### Screening crystals that contain lead by minimum direct gap

Among 8 crystals that contain lead, which one reaches a minimum direct gap of 2.098 eV, within 0.200 eV? Calculations with G0W0@PBE in ABINIT go through them one at a time. The structures used here had been relaxed beforehand with a different method, LDA. The table below gives the known mean atomic mass of each candidate.

```
candidate,structure,mean atomic mass (u)
CsPbBr2Cl,P4/mmm,107.1
PbClF,P4/nmm,87.2
PbF2,fluorite,81.7
CsPbI3,cubic perovskite,144.2
SnPbO3,Amm2,74.8
PbTe,rock salt,167.4
SnPbO3,P4mm,74.8
CsPbBr3,cubic perovskite,116.0
```

Among crystals that contain lead, a higher mean atomic mass has mostly gone with a smaller minimum direct gap in earlier results. That is used here to pick candidates.

The search opens with SnPbO3 (Amm2), and the result is 4.314 eV. That is too high, so a crystal with a higher mean atomic mass is next: CsPbBr3, whose mean atomic mass is 116.0 u. It gives 2.189 eV. This crystal meets the target, so the search is done.